We want to find the strain along [11-20] under uniaxial stress at which LiNbO3 (R3c) has a band gap of 3.501 eV, to within 0.005 eV. The calculations use PBE in CP2K. Calculations can be done at 0, +0.8, +1.6 and +2.4 % and at no other settings.

The first run, at 0 %, gives 3.551 eV.

We started at the edge of the range and landed too high. From here the search can only go one way, so we try +1.6 %. This gives 3.498 eV.

This is within tolerance: 3.498 eV at +1.6 %, found in two runs.